The aim was to identify which of 14 crystals that contain tellurium had a minimum direct gap of 2.932 eV within 0.100 eV. Candidates were calculated one after the other with WC in FLEUR. The geometries were taken from an earlier relaxation with PBE.

The following table contains the mean atomic mass of all candidates, which was known in advance.

\begin{tabular}{lrr}
\hline
candidate & structure & mean atomic mass (u) \\
\hline
MgTe & wurtzite & 75.95 \\
Cd6TeSe2S3 & P31m & 88.02 \\
B2TeS2 & I4\_1md & 42.67 \\
MgCdTe2 & R3m & 97.98 \\
ZnTe & P6\_422 & 96.49 \\
La2TeO2 & I4/mmm & 87.48 \\
MgTe & NiAs type & 75.95 \\
SnPbTeSe & R3m & 133.12 \\
GeTe & rock salt & 100.11 \\
Li2ZrTeO6 & R3 & 32.87 \\
GeTe & R3m & 100.11 \\
CaPb2TeO6 & Fm-3m & 67.81 \\
ZnCdTe2 & P3m1 & 108.25 \\
ZnPbTeSe & P3m1 & 119.79 \\
\hline
\end{tabular}

Previous results on crystals that contain tellurium showed the mean atomic mass and the minimum direct gap mostly moving in opposite directions, those with a higher mean atomic mass having a smaller minimum direct gap. This guided the search.

First, 1.111 eV was obtained for MgCdTe2. Since the value fell short of the target, the next candidate was chosen with a lower mean atomic mass. The calculation for B2TeS2 (42.67 u) yielded 1.748 eV. To raise the result, we selected Li2ZrTeO6, whose mean atomic mass of 32.87 u was lower, and obtained 3.142 eV. The interval from 32.87 u to 42.67 u in mean atomic mass was indicated by the results and the search rule as the location of the wanted crystal. No untried candidate lay within it, so the search was closed. The closest computed value was that of Li2ZrTeO6, 3.142 eV.